We look for the pressure that gives Si5Ge7 (Cm) a mean nearest-neighbour distance of 2.3703 Å, within 0.0010 Å. Each run is a PBEsol calculation in GPAW. Runs were possible at a fixed set of settings only. These were 0, 1, 2 and 3 GPa.

A first calculation at 0 GPa gives 2.3982 Å.

The current value is too high. Here the physics helps, since pressure usually brings the atoms closer together. The next setting is therefore 2 GPa. It gives 2.3795 Å.

Draw a straight line through the last two points. It reaches the target near 3.0 GPa. At 3 GPa, the nearest option, the result is 2.3708 Å.

This is close enough to the target of 2.3703 Å. The search stops after three runs.